### Choice of shear strain between [1-100] and [0001] for a set mean nearest-neighbour distance of TaNbCN (R3m)

Which shear strain between [1-100] and [0001] gives TaNbCN (R3m) a mean nearest-neighbour distance of 2.160 Å? The tolerance is 0.002 Å. Runs with PBE in VASP 6.6.1 settle this. The permitted settings are 0, +2.25, +4.5 and +6.75 %. Runs at other settings are not possible.

Run one is at 0 %. It gives 2.196 Å. The first setting tried was the outermost one available. The value it produced was too high. Only one direction is left open. The next run uses +2.25 % and returns 2.184 Å.

A straight line through the two latest points reaches the target at roughly +6.8 %. The setting +6.75 % comes closest. The run there gives 2.159 Å. The result matches the target of 2.160 Å within the tolerance. The search stops after three runs.